**Na2S (Pnma): thickness of a film with (001) faces required for a given minimum direct gap**

This report covers a search for the thickness of a film with (001) faces that gives Na2S (Pnma) a minimum direct gap of 1.923 eV within 0.002 eV, based on PBEsol calculations in GPAW 26.7.0. Only 4.2, 8.3, 12.5 and 16.6 Å are available as settings for the runs.

The initial calculation is made at 16.6 Å and returns 1.927 eV. Setting 12.5 Å was chosen next. The first run, at the end of the available range, had given a value above the target, which leaves only settings on one side. The run with 12.5 Å gives 1.923 eV. This is within tolerance of the target, and the search ends.